## Going through crystals of four elements to match a band gap

Let's search 15 crystals of four elements for one whose band gap comes to 1.29 eV, within 0.10 eV, calculating one candidate at a time with SCAN in VASP 6.6.1. These calculations start from structures relaxed earlier with another method, namely PBEsol. What we have to start with is the mean atomic mass of each one:

| candidate | structure | mean atomic mass (u) |
|---|---|---|
| ZrHfPb2O6 | Pmm2 | 78.01 |
| Ba2SnPbO6 | P4/mmm | 69.66 |
| NdV2PbO5 | P4/mmm | 59.26 |
| NaLiMn2Cl6 | R3 | 35.25 |
| KLiBi2O6 | R32 | 56.00 |
| LaRu3SiSb | P-6m2 | 98.66 |
| VCo2Ir2Ge | P-6m2 | 104.31 |
| HfNbNO3 | P2_1 | 55.57 |
| Mg3Zn4CdO8 | Pm | 35.93 |
| NiAg4PdSn2 | P-4m2 | 104.25 |
| TiNbV2O8 | Cmm2 | 30.89 |
| AlGa3In2N6 | Cm | 45.82 |
| ScAl2InO6 | R3 | 30.97 |
| Rb2Sn2BrCl5 | Cmmm | 66.55 |
| MnFeCo3Ni3 | P4mm | 57.96 |

Because earlier results for crystals of four elements show a higher mean atomic mass mostly paired with a smaller band gap, the mean atomic mass guides which candidate to try. Our first calculation is for Ba2SnPbO6, which comes to 0.00 eV. This undershoots. The search turns to AlGa3In2N6, whose mean atomic mass is lower at 45.82 u. The result is 1.26 eV. That matches 1.29 eV, so the search ends here after two runs.